Which of 10 films that contain germanium has an ionisation energy of 8.342 eV, within 0.100 eV? I calculated the ionisation energy for one candidate at a time, using LDA in VASP 6.6.1. Structure relaxation was done earlier, with PBEsol. The band gap for each candidate, from earlier calculations:

| candidate | crystal structure | film | band gap (eV) |
|---|---|---|---|
| Ge2TeS(010) | Cm | 9.9 Å | 0.5 |
| Ge3TeSeS(11-20) | P3m1 | 5.9 Å | 0.5 |
| Si2GeN4(010) | P2_1/m | 7.4 Å | 1.0 |
| GeO2(0001) | P3_221 | 5.7 Å | 2.0 |
| GePbSeS(100) | Pmn2_1 | 8.0 Å | 0.8 |
| In2Ge2O7(110) | C2/m | 15.7 Å | 1.5 |
| SiGeO4(001) | P-42_1m | 5.6 Å | 2.7 |
| GeSnTeS(11-20) | R3m | 8.3 Å | 0.6 |
| GeSn(110) | zinc blende | 4.3 Å, H-capped | 1.4 |
| GeSn2C(100) | Pmn2_1 | 3.9 Å | 0.8 |

For films that contain germanium, earlier results show a higher ionisation energy mostly in those with a larger band gap. The search follows this.

First candidate: In2Ge2O7(110), giving 7.706 eV.

That is too low, so the next candidate has a larger band gap: GeO2(0001), at 2.0 eV. It gives 8.435 eV.

So this crystal is the one that was wanted, and no further candidates need to be checked.